The aim of this part is to find the strain along [110] under uniaxial stress at which the transverse strain of CsAu (CsCl type) reaches -0.49 %, to within 0.05 %, using PBE calculations in the unnamed code. Only the settings -2, -1, +1 and +2 % were available for the runs.

Starting at -1 %, the calculation returns 0.26 %. Physics gives a clear hint here: a crystal that is stretched in one direction usually shrinks across it. With the value too high, the next setting to try was +1 %, and it produced -0.24 %. The last two runs give a straight line that meets the target at roughly +2.0 %, and the run at the closest available setting, +2 %, gives -0.46 %. This is close enough to the target of -0.49 %, so the search ended after three runs.